On the biaxial strain in the (0001) plane required for a given in-plane stress of Li2NbBiO6 (R-3)

I searched for the biaxial strain in the (0001) plane that gives Li2NbBiO6 (R-3) an in-plane stress of −1.9 GPa, accepting a deviation of 0.2 GPa. All runs used PBE with VASP 6.6.1. It should be said that the calculations are restricted to -1, -0.5, +0.5 and +1 %.

At +0.5 %, the calculation gives 1.0 GPa.

At this point the result is too high. It is known that more stretching needs more tensile stress, so the search moves to −1 %. This gives −2.0 GPa.

This lies within the tolerance, so the search ends here.

If one interpolates between the runs, a value of exactly −1.9 GPa corresponds to about −0.950 %.